# Finding a crystal with a given effective electron mass among crystals of space group Amm2 that contain oxygen

The target is an effective electron mass of 0.725 mₑ, with a tolerance of 0.030 mₑ. There are 14 crystals of space group Amm2 that contain oxygen to choose from. We calculate them one at a time, with PBE in CP2K 2026.2. The crystal structures were relaxed before these calculations. This was done with another method, PBEsol. Earlier calculations give the band gap of each candidate. The table below lists these values.

| candidate | band gap (eV) |
|---|---|
| ZrSnPb2O6 | 2.259 |
| Ba3HfPb2O9 | 0.421 |
| K3TaNbSbO9 | 2.152 |
| NbSn2SbO6 | 1.212 |
| KTi2BiO6 | 2.448 |
| SrCa2Ti3O9 | 2.103 |
| TaBiSb2O10 | 0.919 |
| NbTlPb2O6 | 1.321 |
| ZrHfPb2O6 | 2.179 |
| KHf2BiO6 | 3.596 |
| Y3BiSeSO4 | 2.075 |
| KSn2BiO6 | 1.158 |
| Sr2HfPbO6 | 0.991 |
| CaHf2PbO6 | 3.230 |

Here is a useful pattern from earlier results. Among crystals of space group Amm2 that contain oxygen, the effective electron mass is mostly larger when the band gap is larger. This guides the search.

1. First we calculate ZrSnPb2O6. The result is 0.317 mₑ.
2. This falls short of the target. Next we look for a larger band gap. We take CaHf2PbO6, whose band gap is 3.230 eV. It yields 0.723 mₑ.

That is a match. The crystal meets the target of 0.725 mₑ, and the search ends after two runs.